Search over pressure for a chosen minimum direct gap of CdH6C2 (P2_1/c)

At what pressure does the minimum direct gap of CdH6C2 (P2_1/c) come to 5.86 eV within 0.01 eV? I determined this with SCAN0 calculations in VASP. Before these calculations I relaxed the structures with r2SCAN+D3(BJ). The available runs cover 0, 2, 4 and 6 GPa and nothing in between.

My first calculation is at 6 GPa. It gives 5.92 eV.

My first run used a setting at one end of the available range, and the value came out too high. That left only the settings on one side. I ran 2 GPa next, and it gave 5.86 eV.

At 2 GPa I get 5.86 eV, which meets the target of 5.86 eV. In total I made two runs.